To find the crystal among 15 films with (100) faces that contain arsenic whose work function is 4.3 eV, within 0.1 eV, the candidates were calculated one by one with the unnamed plane-wave code at the r2SCAN level. The table below gives the mean nearest-neighbour distance for each candidate, taken from earlier calculations.

\begin{tabular}{lrrr}
\hline
candidate & crystal structure & film & mean nearest-neighbour distance (Å) \\
\hline
HfTiGa2As2(100) & C2 & 8.9 Å & 2.625 \\
AlInBAs3(100) & Imm2 & 5.7 Å & 2.310 \\
Ga2AgAsSe2(100) & I-4m2 & 10.0 Å & 2.447 \\
Sr8Ca4As6O3(100) & – & 7 Å, Ca at the surface & 2.720 \\
Ta2AsP(100) & Imm2 & 10.1 Å & 2.495 \\
GaIn4Bi3As2(100) & I-4m2 & 6.9 Å & 2.734 \\
SrRu2As2(100) & I4/mmm & 8.3 Å & 2.573 \\
Ba4Sr8As6O3(100) & – & 7 Å, Ba at the surface & 2.749 \\
In2CuAsSe2(100) & I-4m2 & 6.3 Å & 2.500 \\
AuSnAs(100) & C2 & 13.3 Å & 2.551 \\
Sr8Pb4As6O3(100) & – & 7 Å, Pb at the surface & 2.701 \\
GaNiPdAs(100) & Pmn2\_1 & 3.5 Å & 2.298 \\
Sr2As(100) & I4/mmm & 7.1 Å & 3.214 \\
LaRu2As2(100) & I4/mmm & 4.2 Å & 2.521 \\
FeAs2(100) & Pnnm & 13.1 Å & 2.317 \\
\hline
\end{tabular}

Among films with (100) faces that contain arsenic, previous results suggest that when the mean nearest-neighbour distance is larger, the work function is mostly smaller, so this relation was used to select candidates.

The first calculation was done for FeAs2(100), and the result is 4.9 eV. As this is too high, a crystal with a larger mean nearest-neighbour distance was needed, so Ta2AsP(100) (mean nearest-neighbour distance of 2.495 Å) came next and gave 4.8 eV. This is too high, so the next candidate should have a larger mean nearest-neighbour distance: HfTiGa2As2(100), with a mean nearest-neighbour distance of 2.625 Å, which gives 4.3 eV. That is within the tolerance, which identifies this crystal as the one being searched for.